The aim is to find, among 9 crystals of three elements, a crystal whose Fermi velocity is 6.804 ×10⁵ m/s within 0.200 ×10⁵ m/s. We calculate one candidate after another, using BLYP in Quantum ESPRESSO. Before these calculations, the structures were relaxed with a different method, PBE.

For every candidate we already know the mean atomic mass, given in the following table.

| candidate | mean atomic mass (u) |
|---|---|
| TiAl2Ni (P3m1) | 40.13 |
| Cd2AsI (R-3m) | 106.66 |
| V2CO (P-6m2) | 32.47 |
| W2CO (P-6m2) | 98.92 |
| Cd2SbI (R-3m) | 118.37 |
| CuAg2Sn (P3m1) | 99.50 |
| TiAl2Ag (P3m1) | 52.43 |
| MgRuN2 (R3m) | 38.35 |
| TiAl2Co (P3m1) | 40.19 |

Previous results for crystals of three elements point to a simple trend, in which those with a higher mean atomic mass mostly also have a higher Fermi velocity. The choice of candidates follows this trend.

Starting with TiAl2Ag, we get 2.327 ×10⁵ m/s.

To bring the result up, we choose Cd2AsI, whose mean atomic mass is higher at 106.66 u. The calculation gives 5.659 ×10⁵ m/s.

Too low, so we move to a higher mean atomic mass and try Cd2SbI (118.37 u). Its result is 6.714 ×10⁵ m/s.

Its value matches the target of 6.804 ×10⁵ m/s within the tolerance, so this is the crystal the search was meant to find.